Here, 13 crystals that contain iron are candidates, and the task is to find one whose density is 5.8 g/cm³, within 0.3 g/cm³. Density is calculated for each in turn with CHGNet 0.3.0 in the chgnet package.

Below, the known mean atomic mass is given for each candidate.

\begin{tabular}{lrr}
\hline
candidate & structure & mean atomic mass (u) \\
\hline
BiFeO3 & R3m & 62.6 \\
HfFeGe & P-62m & 102.3 \\
KFe2As2 & I4/mmm & 60.1 \\
Fe3Ni2 & C2/m & 57.0 \\
La2FeBiO6 & R-3 & 63.9 \\
La2ScFeO6 & P4/mmm & 47.5 \\
FeF2 & rutile & 31.3 \\
RbFeCl3 & P6\_3/mmc & 49.5 \\
TiFeH2 & Cmmm & 26.4 \\
Li2FeCoP2 & P-4m2 & 31.8 \\
FeHS2 & Cmcm & 30.2 \\
Fe2NiRu & P4/mmm & 67.9 \\
Fe2Ni5Pt & Cmmm & 75.0 \\
\hline
\end{tabular}

For crystals that contain iron, earlier results indicate that the density is mostly higher where the mean atomic mass is higher, which informs the choice of candidate.

First, BiFeO3 is calculated, giving 7.8 g/cm³.

Since the result is too high, La2ScFeO6 is chosen for its lower mean atomic mass (47.5 u). It gives 6.1 g/cm³.

This is within the tolerance of the target, so this crystal is the one sought.